WMo (CsCl type) with the biaxial strain in the (001) plane varied to match a required volume per atom

Task: find the biaxial strain in the (001) plane that gave WMo (CsCl type) a volume per atom of 15.6 Å³, to within 0.1 Å³. The calculations were done with r2SCAN in VASP. Runs could be carried out only at -1, 0, +1 and +2 %, so the search was restricted to these settings.

A first run was made at 0 %. It gave 15.8 Å³. The result so far was too high. Since stretching a crystal usually gives it more volume, the next run used -1 %, which gave 15.6 Å³. The result was close enough to 15.6 Å³, within the tolerance, and the search stopped here.